### Screening of crystals of space group R3m for a given maximum zone-centre phonon frequency without LO shift

The goal is a crystal with a maximum zone-centre phonon frequency without LO shift of 1020.54 cm⁻¹, within 10.00 cm⁻¹. The candidates are 9 crystals of space group R3m. We compute them one after another with SevenNet-l3i5 in SevenNet.

Known values of the mean nearest-neighbour distance, from earlier calculations, are listed for each candidate in the table.

\begin{tabular}{lr}
\hline
candidate & mean nearest-neighbour distance (Å) \\
\hline
ScBN2 & 1.6931 \\
HfMoCN & 2.2040 \\
ZrHf2SnS8 & 2.6151 \\
GaBSbAs & 2.2378 \\
Al2CoCu2 & 2.5302 \\
HfMoSiC & 2.3085 \\
HfCrCN & 2.1463 \\
Cd5Te2Se2S & 2.6902 \\
Mg2TeSe & 2.6610 \\
\hline
\end{tabular}

Earlier results for crystals of space group R3m show that a larger mean nearest-neighbour distance mostly goes with a lower maximum zone-centre phonon frequency without LO shift. This trend guides the choice of candidates. We compute ZrHf2SnS8 first and obtain 337.38 cm⁻¹. The result is too low. We therefore pick a crystal with a smaller mean nearest-neighbour distance: ScBN2, at 1.6931 Å. It gives 1026.32 cm⁻¹. With this result inside the tolerance, the search identifies this crystal and stops.